**Which pressure gives GaIn2Sb2As (P3m1) the density I want**

Goal: a density of 5.865 g/cm³ for GaIn2Sb2As (P3m1), within 0.030 g/cm³, by adjusting the pressure. Calculations: PET-OMat-S+D3(BJ), UPET 0.3.1. Runs are possible at 0, 1.5, 3, 4.5 and 6 GPa and at no other settings.

I began with 0 GPa and got 5.549 g/cm³.

The result so far is too low. Since pressure raises the density, I moved to 3 GPa, which gives 5.870 g/cm³. The target of 5.865 g/cm³ is met within the tolerance, and the search stops.